## Film height of MoO3 (single layer) against biaxial strain in its plane, aiming for a target value

For MoO3 (single layer), at which biaxial strain in its plane does the film height come to 6.161 Å within 0.006 Å? This is settled by PBEsol calculations in GPAW. The set-up allows 0, +0.5, +1 and +2 % only, so any answer has to come from one of these.

Starting at 0 %, the result is 6.229 Å.

As the opening run used the end-most setting and the result was too high, the search can only go one way from here. +0.5 % gave 6.196 Å.

By a linear estimate the target sits at about +1.03 %, so the next run is at the nearest available setting, +1 %. Result: 6.164 Å.

That is within the tolerance of the target, so the search stops here after three runs.